Sought here is the biaxial strain in the (100) plane at which BaZrS3 (Pnma) attains a volume per atom of 25.158 Å³, within 0.030 Å³, as calculated with r2SCAN in the unnamed code. At present, runs can be set up at 0, +1, +2 and +3 % only.

With the first setting, 0 %, the value is 24.779 Å³.

So far the value is too low. Since stretching a crystal usually gives it more volume, the next setting lies on the side that corrects this, and +1 % gives 24.958 Å³.

Drawing a straight line through the last two results puts the target near +2.1 %, so the next run is at +2 %. It gives 25.162 Å³.

That is close enough to 25.158 Å³, so the search stops after three runs.

All runs described above are listed below in the order in which they were made.

| strain (%) | volume per atom (Å³) |
|---|---|
| 0 | 24.779 |
| 1 | 24.958 |
| 2 | 25.162 |